# Adjusting the pressure to set the minimum direct gap of MgCdPb2O4 (P4mm)

Using rev-vdW-DF2 in Quantum ESPRESSO 7.5, we seek the pressure for which the minimum direct gap of MgCdPb2O4 (P4mm) comes to 1.259 eV, allowing a tolerance of 0.010 eV. Runs were possible at 0, 2, 4 and 6 GPa and at no other settings, which limits the question to these points.

The search opens with a run at 0 GPa, which gives 1.540 eV.

With the first run at a limit of the range and its value too high, the search could move in one direction only. It turned next to 4 GPa, and the result was 1.317 eV.

The direction was right, the distance not yet sufficient, so the next run at 6 GPa gives 1.264 eV.

This meets the target of 1.259 eV within the tolerance, and the search stops.